The biaxial strain in the (0001) plane is varied until the band gap of K4TaInCl12 (R-3m) equals 3.32 eV to within 0.02 eV. Each run is a calculation with HSE06@PBE in GPAW 26.7.0. Prior to these calculations, all structures were relaxed with PBEsol. Calculations are available only at the following settings: -3, -1.5, 0, +1.5 and +3 %.

An initial calculation at -1.5 % yields 3.08 eV. This is too low. Since a single run does not show in which direction to move, a second run is made at 0 %, giving 3.22 eV. A linear estimate based on the last two results places the target near +1.1 %. The run is made at the closest available setting, +1.5 %, and yields 3.33 eV. This result is within the tolerance, and the search ends after three runs.